This search looks among 11 crystals that contain barium for one with an elastic constant C13 of 21 GPa, within 2 GPa. Candidates are calculated one by one with PBEsol in VASP 6.6.1.

For each candidate, earlier calculations provide the volume per atom. These values are given in the table.

| candidate | volume per atom (Å³) |
|---|---|
| BaNaP (P-62m) | 27.785 |
| BaFe2P2 (I4/mmm) | 17.344 |
| BaCuAs (P-6m2) | 24.119 |
| BaZrSeO2 (P4/mmm) | 19.395 |
| BaIn2P2 (P6_3/mmc) | 27.229 |
| BaHfS3 (P3m1) | 24.426 |
| BaGaSiH (P3m1) | 19.888 |
| BaTi2SnO6 (P4/mmm) | 12.268 |
| Ba2SbCl (R-3m) | 38.070 |
| BaTeO4 (I4_1/a) | 16.647 |
| BaSrAsCl (P4/mmm) | 31.870 |

For crystals that contain barium, earlier results link the volume per atom and the elastic constant C13. A larger volume per atom mostly means a lower elastic constant C13. The choice of candidates follows this rule. First, BaTeO4 is calculated. The result is 41 GPa. This is too high, so the next candidate has a larger volume per atom: BaGaSiH, with 19.888 Å³. It gives 28 GPa. The result is above the target. The next choice is BaCuAs, with a larger volume per atom of 24.119 Å³. It gives 29 GPa. For BaCuAs, the value moved away from the target. The rule of thumb fails here, and the volume per atom alone does not decide the result. The search continues. Since the value is too high, we move to a larger volume per atom. The candidate is BaIn2P2 (27.229 Å³), which gives 31 GPa. The result for BaIn2P2 moved away from the target, against the rule of thumb. So the volume per atom is not all that counts. The search goes on. Since the value is too high, we move to a larger volume per atom. The candidate is BaNaP (27.785 Å³), which gives 22 GPa. This crystal is the one we looked for. The search ends here.